We search 13 crystals of space group P1 for one with a Debye temperature of 207 K to within 20 K. Candidates are calculated one after another using PET-OMat-S in UPET 0.3.1.

Earlier calculations provide the volume per atom for every candidate. These values are collected below.

```
candidate      volume per atom (Å³)
Mg3CdSi2Ge2N8                 11.81
Al2In4As5P                    26.84
YSc2GaN4                      12.28
Y2Al3GaN6                     12.84
Y2AlGa3N6                     13.30
HfSi4GeN8                     10.91
Mg3ZnGe2Sn2N8                 13.10
ZnAg2HgAs2S6                  22.77
Cd4TeSe2S                     30.43
Al5Ga2InAs2P6                 22.15
MgZnCd2Te2S2                  28.46
GaIn5As2P4                    26.43
ZnGa2CdCu2S6                  20.35
```

The choice of the next candidate follows a tendency seen in earlier results for crystals of space group P1, where a larger volume per atom mostly goes with a lower Debye temperature. We start with Y2Al3GaN6, which gives 582 K. The result lies above the target. Moving to a larger volume per atom, we calculate MgZnCd2Te2S2 (volume per atom 28.46 Å³) and find 215 K. The search thus ends with this crystal, which meets the target within the tolerance.